The aim here is to find the pressure at which InTe (rock salt) attains a volume per atom of 29.9 Å³, to within 0.1 Å³. The volume per atom is computed with r2SCAN in VASP. No settings other than 0, 0.5, 1 and 2 GPa were considered in the runs.

A first calculation at 0 GPa gives a value of 30.3 Å³.

The current value is too high, and the physics offers a clear guide here: pressure lowers the volume per atom. Following this, the search turns to 0.5 GPa, where the value is 29.9 Å³.

With the result now inside the tolerance, the search ends. It required two runs in all.